This memo sets out a search among 11 single layers that contain iodine for a band gap of 2.5 eV within 0.1 eV, calculating one candidate at a time with PBE in CP2K. Values of mean nearest-neighbour distance from earlier calculations are available for all candidates and are given here.

\begin{tabular}{lr}
\hline
candidate & mean nearest-neighbour distance (Å) \\
\hline
CdGeI4 & 3.0460 \\
NaAlI4 & 2.8429 \\
SnPbI4 & 3.2462 \\
GeI2 & 3.0479 \\
PbIBr & 3.1536 \\
CaI2 & 3.1673 \\
ZnGeI4 & 2.9321 \\
La2CIBrN & 2.3054 \\
HgGeI4 & 3.0567 \\
GeSnI4 & 3.0833 \\
YBiI6 & 3.0564 \\
\hline
\end{tabular}

The selection draws on earlier results for single layers that contain iodine, in which a larger mean nearest-neighbour distance has mostly been accompanied by a larger band gap.

First candidate: ZnGeI4, giving a band gap of 1.7 eV. The value falls short of the target. We therefore moved to PbIBr, whose mean nearest-neighbour distance is larger at 3.1536 Å, and obtained 2.7 eV. The straight line through the two latest results meets the target at a mean nearest-neighbour distance of about 3.1093 Å. Among the remaining crystals GeSnI4, with 3.0833 Å, is closest, and its result is 1.9 eV. Search closed after three runs. On the results to date and the rule used to guide the search, the required crystal should have a mean nearest-neighbour distance between 3.0833 Å and 3.1536 Å. None of the candidates not yet tried falls within that range. The nearest result was that of PbIBr, at 2.7 eV.